## Finding an elastic constant C13 match among crystals of three elements

Which of 12 crystals of three elements has an elastic constant C13 of 38.82 GPa, within 7.00 GPa? Candidates are calculated one by one with MACE-MPA-0 in MACE.

Mean nearest-neighbour distance of the candidates, from earlier calculations:

\begin{tabular}{lrr}
\hline
candidate & structure & mean nearest-neighbour distance (Å) \\
\hline
Nb2MnB2 & P4/mbm & 2.1627 \\
Al2Cu3Ag3 & R-3m & 2.6162 \\
HgCdSe2 & P4/mmm & 2.8890 \\
Al10CoMo & R-3 & 2.6757 \\
CoRuMo2 & P4/mmm & 2.6600 \\
Zn5SeS4 & R3m & 2.3670 \\
Ge2SnPb & R3m & 2.6846 \\
ScAlO3 & R-3c & 1.9261 \\
BaZrS3 & P6\_3/mmc & 2.7545 \\
TiAl3Co2 & P-3m1 & 2.5294 \\
Hg5Se2S3 & R3m & 2.6227 \\
CoNiMo2 & P3m1 & 2.5460 \\
\hline
\end{tabular}

For crystals of three elements, a larger mean nearest-neighbour distance has mostly gone with a lower elastic constant C13 in earlier results. That trend steers the selection.

Run 1, CoRuMo2: 204.94 GPa. The result is above target, so HgCdSe2, with a larger mean nearest-neighbour distance of 2.8890 Å, is next. It gives 37.08 GPa. Target met. This crystal ends the search after two runs.